### Search among crystals that contain strontium for a given formation energy

Task: among 12 crystals that contain strontium, find one with a formation energy of -2.02 eV/atom, within 0.10 eV/atom. Method: PBE. Program: VASP 6.6.1. One candidate per run. Known values of volume per atom from earlier calculations are given in the table for each candidate.

```
candidate,volume per atom (Å³)
BaSr2CdFe2O6 (Cm),15.2
Sr2MnCoO5 (P4/mmm),12.6
SrCaTiSnO6 (I-4),12.6
Sr2Pb2As3Cl3 (Cm),29.3
SrCuSb (half-Heusler),26.4
Ba2SrPbO (P4/mmm),32.3
Sr2TiSnO6 (I4/m),13.0
BaSrZr2O6 (Cmmm),14.8
SrZr2PbO6 (I4mm),14.8
CsSrI3 (P1),55.0
SrTl4Co (Cmcm),26.5
BaSrZn2Ge2 (P-6m2),26.8
```

The choice uses a trend seen before in crystals that contain strontium. Crystals of this kind with a larger volume per atom mostly have a higher formation energy.

The first candidate, BaSrZn2Ge2, gives -0.50 eV/atom. The result is too high. Next is a crystal with a smaller volume per atom: Sr2MnCoO5, with 12.6 Å³. It gives -2.07 eV/atom. The result is within the tolerance. This crystal is the answer. The search took two runs.